Which strain along [100] under uniaxial stress gives BaMgTe2O7 (Ama2) a mean nearest-neighbour distance of 2.0106 Å, within 0.0008 Å? We find out by calculation with PET-OMat-S in UPET. Runs are available only at -3, -1.5, 0, +1.5 and +3 %.

The first run, at +3 %, gives 2.0261 Å. So far the value is too high. We know that stretching a crystal usually moves its atoms apart. The search therefore moves to 0 %. The result is 2.0193 Å. A straight line through the last two runs reaches the target at about −3.8 %. The nearest available setting is −3 %. It gives 2.0109 Å. The target was 2.0106 Å. This result lies within the tolerance, so we stop after three runs.